The minimum direct gap of Ga4TeSe3 (P3m1) as a function of biaxial strain in the (0001) plane: locating a target value

At which biaxial strain in the (0001) plane does Ga4TeSe3 (P3m1) reach a minimum direct gap of 0.762 eV, within 0.002 eV? We determine this by RPBE+D3 calculations with GPAW. Each run must use one of the settings -3, -2, -1 and 0 %. Other settings are not available.

The first run, at 0 %, gives 0.478 eV. We started at the edge of the range of settings, and the value obtained there falls short of the target. This leaves only one side open. The second step therefore takes -2 %, and the calculation returns 0.756 eV. The direction was right, but the step was too short. The next run is at -3 %, further on. It gives 0.762 eV. With this, the target of 0.762 eV is met within the tolerance, and the search stops.